**Searching films that contain arsenic for a wanted electron affinity**

The task is to find a crystal among 16 films that contain arsenic whose electron affinity is 3.548 eV. A deviation of 0.080 eV is allowed. We calculate one candidate after another with r2SCAN in VASP 6.6.1.

For each candidate, the band gap is already known from previous calculations. The table collects them.

| candidate | crystal structure | film | band gap (eV) |
|---|---|---|---|
| ZnSiAsP(010) | Cc | 7.7 Å | 0.9 |
| AlGa4As5(11-20) | R3m | 8.1 Å | 1.3 |
| Ga6Sb2AsP3(100) | C2 | 6.1 Å | 0.7 |
| Ga4CdAs4S(11-20) | R3m | 6.0 Å | 0.8 |
| CsCd4As3(11-20) | R-3m | 4.5 Å | 1.4 |
| AlGaAsN(11-20) | R3m | 3.6 Å | 2.5 |
| GaAs(001) | Pa-3 | 10.6 Å | 0.9 |
| NaBeAs(11-20) | P6_3/mmc | 7.6 Å | 2.1 |
| PdAs2O6(11-20) | P-31m | 7.3 Å | 0.4 |
| Ga2InAsP2(010) | Cm | 4.0 Å | 2.1 |
| AgPbAsS3(001) | P2_1/c | 10.8 Å | 1.9 |
| Ga2AsP(11-20) | R3m | 3.9 Å | 2.0 |
| Al7As5P2(110) | – | 14 Å, P at the surface | 1.2 |
| In5Sb2As3(100) | I-4m2 | 6.7 Å | 0.4 |
| Al3As2P(010) | Imm2 | 11.9 Å | 1.5 |
| AlGaIn4As6(010) | Cm | 6.3 Å | 0.8 |

The choice is guided by earlier results for films that contain arsenic. In those, the band gap and the electron affinity mostly move in opposite directions. A larger band gap therefore points to a smaller electron affinity. We start with NaBeAs(11-20). The result is 2.690 eV. This is too low. So we pick a crystal with a smaller band gap: Al3As2P(010), with 1.5 eV. It gives 4.253 eV. A straight line through the last two results puts the target at a band gap of about 1.8 eV. Of the remaining candidates, AgPbAsS3(001) comes nearest, with 1.9 eV. It gives 3.711 eV. By a straight line through the last two results, we need a band gap of about 2.0 eV. Ga2AsP(11-20) has 2.0 eV, the nearest value left. Its result is 3.617 eV. This is the crystal we were looking for. The search stops here.